You want to know what strain along [0001] under uniaxial stress brings the minimum direct gap of GaAl3N4 (P3m1) to 3.20 eV, give or take 0.01 eV. I find out with PBEsol in GPAW. The available runs cover -0.8, 0, +0.8 and +1.6 %, with nothing in between.

I start at −0.8 % and get 3.29 eV. The first run was made at an extreme of the available settings, and the value obtained was too high. Only the settings on one side therefore remain, and +0.8 % is taken next. It gives 3.13 eV. From the last two runs, a linear estimate gives about +0.10 %. The nearest available setting is 0 %, and there I get 3.21 eV. That result is close enough to 3.20 eV, and the search ends after three runs.